Question: at what share of S replaced by Se is the density of LiGaS2 (I-42d) equal to 3.167 g/cm³, within 0.060 g/cm³? Method: SevenNet-0 calculations with SevenNet 0.13.0. Keep in mind that runs can be done at 0, 25, 50, 75 and 100 % and nowhere in between.

The search begins at 100 %, which gives 4.016 g/cm³. The first result, taken at an end of the range, was too high. That leaves settings on one side only, so we go on with 75 %, which yields 3.769 g/cm³. A straight line through the last two runs reaches the target at about 14 %. The nearest available setting is 25 %, which gives 3.192 g/cm³. This meets the target within the tolerance, and the search ends.